The search covers 11 crystals of space group P1 and seeks a band gap of 2.576 eV, within 0.080 eV. The band gap of each candidate is calculated separately with PBEsol in VASP.

The following table gives the known mean atomic mass of every candidate.

<table>
<tr><th>candidate</th><th>mean atomic mass (u)</th></tr>
<tr><td>Si10Ge5Pb</td><td>53.20</td></tr>
<tr><td>Mg2In3Cd3</td><td>91.29</td></tr>
<tr><td>Cs3P2Br4Cl5</td><td>68.40</td></tr>
<tr><td>Cd2GeSnP4</td><td>67.51</td></tr>
<tr><td>Zn4Si2GeSnN8</td><td>38.82</td></tr>
<tr><td>Cu4SiGeS6</td><td>45.60</td></tr>
<tr><td>Si2SnS2O4</td><td>33.67</td></tr>
<tr><td>Si2SnS3O3</td><td>35.45</td></tr>
<tr><td>Cu2HgPbSeS3</td><td>88.75</td></tr>
<tr><td>Mg4HfSi2SnN8</td><td>35.17</td></tr>
<tr><td>ZnCd5W2N8</td><td>69.20</td></tr>
</table>

For crystals of space group P1, earlier results indicate that the mean atomic mass and the band gap mostly move in opposite directions: a higher mean atomic mass tends to accompany a smaller value of band gap. The choice of candidates follows this.

The search starts with Cu4SiGeS6, whose band gap comes out as 0.489 eV. Because the result is too low, Mg4HfSi2SnN8 is calculated next. Its mean atomic mass of 35.17 u is lower, and it yields 2.599 eV. This is the crystal that was looked for, and the search ends.